Question for this entry: which of the 11 crystals of space group P4/mbm reaches a volume per atom of 19.5 Å³ (within 0.5 Å³)? Each candidate gets its own r2SCAN calculation in VASP 6.6.1.

The mean atomic mass is already known for every candidate and is listed below.

```
candidate  mean atomic mass (u)
Cs3PdF5                      67
Cs3PtF5                      77
PbSeS                       106
LiLa2Rh2                     98
KCaI3                        92
La2InRh2                    120
Hf3B2                       111
Li2Pb5                      150
Cs3NiF5                      61
CrTeO6                       34
Sr2ZrSnO6                    48
```

For crystals of space group P4/mbm, earlier results suggest that when the mean atomic mass is higher, the volume per atom is mostly larger as well. That guides my next pick.

For Sr2ZrSnO6, the first candidate, the result is 13.6 Å³. That is too low, so next is a crystal with a higher mean atomic mass: Cs3PtF5, at 77 u. It gives 23.0 Å³. Linear estimate: mean atomic mass about 66 u. Nearest remaining: Cs3PdF5, 67 u. Result: 22.9 Å³. That is too high, so next is a crystal with a lower mean atomic mass: Cs3NiF5, at 61 u. It gives 22.1 Å³. Stopping the search. By the guiding rule and what I have computed, the mean atomic mass of the crystal I am after should sit between 48 u and 61 u. None of the remaining candidates lies there. Closest so far: Cs3NiF5, at 22.1 Å³.